### Identification of a crystal with a specified band gap among crystals that contain zirconium

The aim is to identify which of 11 crystals that contain zirconium has a band gap of 3.667 eV within 0.100 eV. Candidates are calculated one after another with PW91 in GPAW. The crystal structures used here had been relaxed beforehand with PBEsol. Known values of the mean atomic mass for the candidates are collected in the table below.

| candidate | structure | mean atomic mass (u) |
|---|---|---|
| ZrCu | P4/nmm | 77.39 |
| Zr2HfTaSi4 | Pmm2 | 81.78 |
| ZrTiO4 | Pmn2_1 | 33.85 |
| ZrCu | Cm | 77.39 |
| ZrSiTe | P4/nmm | 82.30 |
| MgZrAl2O6 | Imm2 | 26.55 |
| ZrMoO5 | I4mm | 38.17 |
| MgZr2O5 | Cmcm | 35.84 |
| Zr2SiGeS2 | P-4m2 | 57.88 |
| ZrHfSe2S2 | C2 | 81.96 |
| PbZrO3 | Pnma | 69.28 |

For crystals that contain zirconium, it is known from earlier results that a higher mean atomic mass is mostly accompanied by a smaller band gap. This trend is used to select the next candidate. The calculation of ZrCu (Cm) is carried out first and gives 0.000 eV. The last result falls short of the target. A candidate with a lower mean atomic mass is therefore calculated: ZrTiO4 (33.85 u), which yields 3.365 eV. From the last two results, a linear estimate points to a mean atomic mass of roughly 29.94 u. Among those left, MgZrAl2O6 is closest with 26.55 u. It returns 3.617 eV. The search ends here, since this crystal reaches the target of 3.667 eV within the tolerance after three runs.